**Biaxial strain in the (0001) plane required for a target volume per atom in AlGa3Sb3As (R3m)**

The question here is at which biaxial strain in the (0001) plane the volume per atom of AlGa3Sb3As (R3m) reaches 27.71 Å³, within 0.09 Å³. Calculations with PBEsol in VASP are used to answer it. Runs are possible at -1.5, 0, +1.5 and +3 % and at no other setting.

The search begins at +3 %. The result is 28.36 Å³.

So far the result is too high. It is known that stretching a crystal usually gives it more volume, and this points to +1.5 % as the next setting. That run gives 27.73 Å³. This is within the tolerance, so the search ends here after two runs.